Exercise: screening crystals that contain niobium for a chosen maximum zone-centre phonon frequency without LO shift

The task is to find, among 14 crystals that contain niobium, a crystal whose maximum zone-centre phonon frequency without LO shift is 208.7 cm⁻¹ within 20.0 cm⁻¹. I run PBE in GPAW for one candidate after another. The following table gives the known mean atomic mass of every candidate.

```
candidate  structure  mean atomic mass (u)
TaNb2N3          R32                  68.1
Nb2SiC        P4/mmm                  56.5
NbAlRu2      Heusler                  80.5
NbSi2         I4/mmm                  49.7
NbP          WC type                  61.9
NbAlB4          Pmmm                  27.2
TaNbBi2         Imm2                 173.0
NbC         P6_3/mmc                  52.5
NbV        CsCl type                  71.9
LuNbO4         P-4m2                  55.3
Nb2CS           Imm2                  57.5
TaNbGa6         C2/m                  86.5
HfNbCN        P4/mmm                  74.4
Cs2TaNbS6      Fm-3m                  73.2
```

Earlier results for crystals that contain niobium show that those with a higher mean atomic mass mostly have a lower maximum zone-centre phonon frequency without LO shift. I use this to choose the next candidate.

1. I begin the search with NbC and obtain 668.0 cm⁻¹.
2. The result is above the target. I therefore choose NbAlRu2, with a higher mean atomic mass of 80.5 u, and get 297.8 cm⁻¹.
3. I draw a straight line through the last two points and read off a mean atomic mass of about 87.2 u. Among those left, TaNbGa6 (86.5 u) is nearest, and I get 231.4 cm⁻¹.
4. Since the value is too high, I move to TaNbBi2, whose mean atomic mass is higher at 173.0 u. The result is 202.9 cm⁻¹.

That fits 208.7 cm⁻¹ within the tolerance, and the search ends after four runs.